At which biaxial strain in the (001) plane does the mean nearest-neighbour distance of Mo5Ge3 (I4/mcm) reach 2.547 Å, within 0.002 Å? Calculations with r2SCAN in the unnamed code answer this. The accessible settings are limited to -1.6, -0.8, 0, +0.8 and +1.6 %.

The search begins at 0 %, giving 2.556 Å. The value so far is too high. Since stretching a crystal usually moves its atoms apart, the next setting is -0.8 %, which gives 2.546 Å. The result is within the tolerance, so the search stops here, after two runs.